We search 13 crystals that contain sodium for one with a density of 3.7 g/cm³ within 0.1 g/cm³, calculating density with revPBE in SIESTA 5.4.2 for one candidate at a time.

For guidance, the already known mean atomic mass of the candidates is tabulated below.

| candidate | mean atomic mass (u) |
|---|---|
| Na2LiSbO4 (P-6m2) | 29.83 |
| Na2TaNbO6 (R3) | 41.58 |
| Na2YAuI6 (Fm-3m) | 109.33 |
| Na2YAuF6 (Fm-3m) | 44.58 |
| NaLiS2 (P3m1) | 23.51 |
| Na3InO2 (Pmmm) | 35.96 |
| NaNbO3 (R3m) | 32.78 |
| Na2Hg (I4/mcm) | 82.19 |
| Na4Tl3Cd (P-4m2) | 102.19 |
| Na2LiNbO4 (P-6m2) | 26.23 |
| Na2AgSbO4 (P-6m2) | 42.45 |
| NaLiTaNbO6 (R3) | 39.98 |
| Na2CuSbO4 (P-6m2) | 36.91 |

Candidates are ordered using a trend found earlier for crystals that contain sodium, in which a higher mean atomic mass mostly goes with a higher density.

For NaLiS2, the first candidate, the calculated density is 1.9 g/cm³.

The result is too low. Next is a crystal with a higher mean atomic mass: Na2YAuF6, with 44.58 u. It gives 3.7 g/cm³.

This crystal is therefore identified as the one sought, and no further candidates are examined.